**Matching a wanted minimum direct gap among crystals of space group R3m**

Which of 10 crystals of space group R3m has a minimum direct gap of 0.7 eV, give or take 0.1 eV? To answer this, we calculate the minimum direct gap of one candidate after another, using PBE+D3(BJ) in GPAW.

From earlier calculations we know the volume per atom of each candidate, and these values are collected in the table that follows.

```json
[
  {"candidate": "TaMo2SbO11", "volume per atom (Å³)": 15.5},
  {"candidate": "Cd2TeSe", "volume per atom (Å³)": 31.3},
  {"candidate": "WS2", "volume per atom (Å³)": 17.4},
  {"candidate": "WTeSe", "volume per atom (Å³)": 21.9},
  {"candidate": "Cd2SeS", "volume per atom (Å³)": 26.6},
  {"candidate": "PtSO", "volume per atom (Å³)": 16.9},
  {"candidate": "CdPbTe2", "volume per atom (Å³)": 37.1},
  {"candidate": "SiPbCS", "volume per atom (Å³)": 21.7},
  {"candidate": "NbBiC2", "volume per atom (Å³)": 18.2},
  {"candidate": "Sc2TeSeS", "volume per atom (Å³)": 24.4}
]
```

The choice of candidates is guided by earlier results for crystals of space group R3m, in which a larger volume per atom mostly comes with a smaller minimum direct gap.

We begin the search with NbBiC2, obtaining a minimum direct gap of 1.0 eV. Too high. A crystal with a larger volume per atom should bring us closer, so we try WTeSe with 21.9 Å³, which gives 1.4 eV. Against our expectation, the result for WTeSe moved away from the target, a reminder that the volume per atom is only a rough guide. The search continues. Because the value is above the target, we look for a larger volume per atom and take Cd2SeS (26.6 Å³). Its result is 0.7 eV. This matches the target of 0.7 eV, so the search stops after three runs.